Using PBE in the unnamed code, the change in volume per atom is calculated for candidates from 9 silicon-doped crystals that contain nitrogen in turn until one lies within 0.2 % of -0.9 %. Earlier calculations provide the distance to the site's neighbours of all candidates. They are collected in the table below.

```
candidate   crystal structure                                                                defect  mean distance to neighbours (Å)
InAlN2                   P3m1  Si-doped, +1.5% biaxial strain in the (0001) plane, cell of 36 atoms                           1.8029
ScGa2N3                P6_3mc                                            Si-doped, cell of 48 atoms                           2.4047
Y2ScInN4                I-4m2                                            Si-doped, cell of 32 atoms                           2.5941
Al3GaIn2N6               P3m1                                            Si-doped, cell of 36 atoms                           2.4184
Sc4AlInN6                  C2                                            Si-doped, cell of 48 atoms                           2.5102
Al3Ga5N8                 P3m1                                            Si-doped, cell of 48 atoms                           1.7912
Ti4SN4O                    Cm                                            Si-doped, cell of 30 atoms                           2.2352
Zr3N4                   Fd-3m                                            Si-doped, cell of 28 atoms                           2.7286
Al2PN                     R3m                                            Si-doped, cell of 52 atoms                           1.8070
```

For silicon-doped crystals that contain nitrogen, earlier results link a larger distance to the site's neighbours with a larger change in volume per atom in most cases. Candidates are picked on that basis.

Starting with Si-doped Sc4AlInN6, the result is 3.9 %. The result is too high, so the next candidate has a smaller distance to the site's neighbours: Si-doped Ti4SN4O, at 2.2352 Å. It gives -9.0 %. Joining the two most recent results by a straight line indicates a distance to the site's neighbours of about 2.4079 Å. Among those left, Si-doped ScGa2N3 (2.4047 Å) lies nearest and gives 2.8 %. The search ends without a match. Judging from the results so far and the rule guiding the search, the wanted crystal should have a distance to the site's neighbours between 2.2352 Å and 2.4047 Å, but none of the remaining candidates falls in that range. The closest result was that of Si-doped ScGa2N3, at 2.8 %.